Finding the share of As replaced by Sb that gives MgGeAs2 (I-42d) a chosen lattice parameter a

Let's find the share of As replaced by Sb at which the lattice parameter a of MgGeAs2 (I-42d) hits 6.11 Å, within 0.02 Å. We use VASP with HSE06 for each run. The settings we can run are 0, 25, 50, 75 and 100 %, and those are the only ones available to us.

A first run at 0 % gives 5.95 Å. Starting at the edge of the available settings gave a value below what we want. Nothing lies past that edge, so the search can only continue inward, with 25 %. That run gives 6.07 Å.

The direction was right, the step was too small. So we continue to 50 % and get 6.18 Å. The settings 25 % and 50 % are next to each other, and the target of 6.11 Å falls between their results. Neither is close enough. The better of the two is 25 %, giving 6.07 Å. If we join the two results with a straight line, it reaches the target at about 34 %.